Rigid-ion Morse calculations with LAMMPS locate the biaxial strain in the (001) plane giving BaSrZrTiO6 (F-43m) an in-plane stress of 2.7 GPa (tolerance 0.6 GPa). The accessible settings are restricted to -2, -1, +1 and +2 %.

A first calculation at -2 % yields -6.6 GPa.

The current value is too low, and more stretching needs more tensile stress. The search therefore moves to +1 %, with 2.8 GPa.

With this result within tolerance, the search for 2.7 GPa ends.

By interpolation, the value 2.7 GPa itself corresponds to about +0.97 %.